## Tuning the transverse strain of Sc2GaInO6 (P-3m1) by varying the strain along [0001] under uniaxial stress

Search over strain along [0001] under uniaxial stress for Sc2GaInO6 (P-3m1), target transverse strain -0.134 % within 0.030 %, using PBE in Quantum ESPRESSO. Only -1.5, -0.75, +0.75 and +1.5 % are available as settings.

Start at +1.5 %, giving -0.237 %. Value too low. Because a crystal that is stretched in one direction usually shrinks across it, the search moves to +0.75 %. Result: -0.125 %. This is within tolerance, and the search ends after two runs. By interpolation between runs, -0.134 % itself lies at about +0.810 %.